Effect of strain along [0001] under uniaxial stress on the band gap of LaYS3 (P3m1)

The aim is the strain along [0001] under uniaxial stress giving LaYS3 (P3m1) a band gap of 2.065 eV, within 0.004 eV, found by PBE calculations in VASP 6.6.1. Results are available solely for 0, +1.2, +2.4 and +3.6 %.

A first calculation at 0 % yields 2.146 eV. The next run uses +1.2 % and gives 2.120 eV. It lies on the only remaining side, because the first run, at an extreme setting, was too high.

By a straight line through the two latest runs, the target lies at about +3.7 %, so +3.6 % is next, giving 2.066 eV. The result matches the target of 2.065 eV within the tolerance, so the search ends after three runs.